The aim is a crystal with a mean nearest-neighbour distance of 2.05 Å, within 0.03 Å, chosen from 12 crystals that contain niobium. Candidates are calculated one by one with PBEsol in VASP.

For every candidate the mean atomic mass is known in advance, as the following table shows.

```
candidate           mean atomic mass (u)
TiNbCN (P-6m2)                      41.7
Nb5Co11 (P4mm)                      69.5
TiNb2VO8 (Immm)                     34.4
BaNbPt4 (F-43m)                    168.4
NbAg3Te3S (R3m)                    103.9
SrCaNbFeO6 (F-43m)                  37.2
Ti3NbO8 (P-4m2)                     30.4
YNbCS (R3m)                         56.5
NbV3Si3Ge (Pm)                      50.3
ScNbGe2 (Amm2)                      70.8
Ti2NbAl9 (C2/m)                     36.0
TaNb4N5 (R-3m)                      62.3
```

Within crystals that contain niobium, earlier results point to a trend: the mean atomic mass and the mean nearest-neighbour distance mostly increase together. I choose the next candidate with this in mind.

My first choice is BaNbPt4, with a result of 2.84 Å.

Too high, then. I move to Nb5Co11, whose mean atomic mass is lower at 69.5 u, and get 2.53 Å.

That is too high, so I turn to a crystal with a lower mean atomic mass: Ti3NbO8, at 30.4 u. It gives 1.92 Å.

A linear estimate from the last two runs gives a mean atomic mass of about 38.7 u. The closest candidate still available is SrCaNbFeO6, at 37.2 u, and it comes out at 2.06 Å.

This is near enough to 2.05 Å, and I take this crystal as the one sought.